We look for the share of P replaced by N that gives GaAlP2 (P-4m2) a lattice parameter c of 10.23 Å, within 0.10 Å. Each run is an LDA calculation in VASP. Runs were possible at a fixed set of settings only. These were 0, 25, 62.5, 75 and 100 %.

We start at 100 %. The result is 8.79 Å. A value that is too low at an end of the range leaves just one direction to go. So the search moves to 62.5 %. This run gives 9.36 Å.

Fitting a straight line to the last two runs gives about 5 %. So the next run is at 0 %. It gives 10.84 Å. Draw a straight line through the last two points. It reaches the target near 26 %. At 25 %, the nearest option, the result is 10.23 Å. That meets the target of 10.23 Å, so the search is over.